### The shear strain between [1-100] and [11-20] needed for a target mean nearest-neighbour distance in In2O3 (R-3c)

For In2O3 (R-3c) we search for the shear strain between [1-100] and [11-20] that gives a mean nearest-neighbour distance of 2.1168 Å within 0.0008 Å. Each run is a PBEsol calculation in VASP. Only 0, +2.25, +4.5 and +6.75 % are available as settings for a run.

At 0 % the result is 2.1330 Å. Because the first run already used an extreme setting and its value was too high, the search can only move in one direction. We tried +2.25 % next, which gives 2.1273 Å. From the last two runs, a straight line predicts the target at roughly +6.4 %. The nearest setting on offer is +6.75 %. It yields 2.1166 Å. That meets the target of 2.1168 Å within the tolerance, so no further runs are needed.